At which thickness of a film with (10-10) faces does the band gap of CdTe (wurtzite) come to 1.149 eV, within 0.040 eV? Calculations with WC in GPAW answer this. Before these calculations, all structures had been relaxed with PBEsol. The set of permitted settings is 4, 7.9, 11.9 and 15.8 Å. Runs outside this set are not possible.

The search starts at 7.9 Å, which gives 1.456 eV. Too high. To establish the direction, the next run is at 15.8 Å, which gives 1.150 eV. The result meets the target of 1.149 eV within tolerance. The search ends after two runs.